To identify a crystal with a band gap of 1.182 eV (tolerance 0.100 eV) among 12 crystals of space group Cm, PBEsol calculations were run in GPAW for one candidate at a time.

For each candidate, the formation energy was already available from earlier calculations and is listed here.

| candidate | formation energy (eV/atom) |
|---|---|
| MgZn3Te4 | -0.49 |
| TaVSb2O10 | -1.88 |
| CuGe4Te3Se2 | -0.12 |
| NbW3Si6Ge2 | -0.38 |
| SrHfTa2O8 | -3.04 |
| ZrHfPb2Se6 | -0.80 |
| ZnCd2Hg2S5 | -0.50 |
| Mg2ZrHfTi2O10 | -3.17 |
| Zn5CdSe3S3 | -0.71 |
| Ge4Te3S5 | -0.14 |
| Ge2SnPbAs2P2 | 0.03 |
| Ti3Ta4C7 | -0.82 |

The choice was guided by earlier results for crystals of space group Cm, in which a higher formation energy mostly went with a smaller band gap.

The first candidate was Ge2SnPbAs2P2, for which the band gap came out as 0.000 eV. The next candidate, Ti3Ta4C7, was chosen for its lower formation energy of -0.82 eV/atom, because the previous value was too low. It gave 0.000 eV. As the last result was too low, the search moved to a lower formation energy and took TaVSb2O10 (-1.88 eV/atom), giving 1.133 eV. This matched the target of 1.182 eV within the tolerance, so this crystal was the one being looked for.